Finding the pressure that gives NaAlSi (P4/nmm) the wanted elastic constant C33

This search concerns NaAlSi (P4/nmm). We want the pressure at which its elastic constant C33 is 74.78 GPa, within 3.00 GPa. All runs use PET-OMAD-S in UPET. You can run the calculation at 0, 2, 4 and 6 GPa, but at no other setting.

The first run is at 0 GPa. It gives 55.57 GPa.

The result of the first run, at an end setting, is too low. This leaves settings on one side only. So 2 GPa is the next choice. It gives 75.37 GPa.

The result is within the tolerance. The search is done.

By interpolation between the runs, the value 74.78 GPa lies at about 1.94 GPa.